Among 9 crystals of space group R3 that contain germanium, one with a band gap of 0.35 eV ± 0.05 eV is to be found. MS2 calculations in VASP 6.6.1 are made for one candidate at a time. The calculations were done on structures that had previously been relaxed with PBEsol. The table below gives the known mean atomic mass of every candidate.

| candidate | mean atomic mass (u) |
|---|---|
| Ta3V3GaGe | 105 |
| Ru4Si3Ge | 70 |
| Cd2GeSnO6 | 51 |
| In2GeSnO6 | 52 |
| Mg2TiGeO6 | 27 |
| Os4Si3Ge | 115 |
| Fe4Si3Ge | 48 |
| In2CdGeO6 | 51 |
| Zn2GeSnO6 | 42 |

The candidates were chosen with the help of a trend seen in earlier results for crystals of space group R3 that contain germanium: where the mean atomic mass is higher, the band gap is mostly smaller.

The search is started with Fe4Si3Ge. Its band gap is found to be 0.60 eV. With the result above the target, In2GeSnO6 is calculated next, as its mean atomic mass of 52 u is higher. This yields 1.40 eV. For In2GeSnO6, the value moved away from the target, contrary to the rule of thumb. The mean atomic mass is therefore not the only factor, and the search goes on. Since the value is too high, a higher mean atomic mass is looked for. Ru4Si3Ge (70 u) is chosen and gives 0.32 eV. This crystal is therefore the one that was sought, and the search ends after three runs.